Calculations with PBEsol in VASP are used to find, among 13 crystals of space group Immm, a crystal whose density equals 12.52 g/cm³ to within 0.30 g/cm³. Only one candidate is calculated at a time.

Known values of the mean atomic mass are collected for every candidate in the table below.

| candidate | mean atomic mass (u) |
|---|---|
| Ta2WMo | 160 |
| Fe2Pd | 73 |
| WMo3 | 118 |
| ZrVSi2 | 50 |
| CoNi4Si10 | 38 |
| MgHg2Se3 | 110 |
| TiW3Si8 | 69 |
| Fe4Ni3 | 57 |
| Zr2HfC3 | 66 |
| ZrHf2TiO8 | 52 |
| Sr2MnO3 | 46 |
| Y2AlSi2 | 52 |
| MnCo5NiPt | 75 |

The choice of the next candidate was guided by earlier results for crystals of space group Immm, according to which the density mostly rises with the mean atomic mass.

The first candidate is CoNi4Si10, for which a density of 4.95 g/cm³ is obtained.

This result is too low, so a crystal with a higher mean atomic mass is taken next: WMo3, with a mean atomic mass of 118 u. It gives 12.68 g/cm³.

As this value lies within the tolerance of the target, the search among the crystals was concluded with this candidate.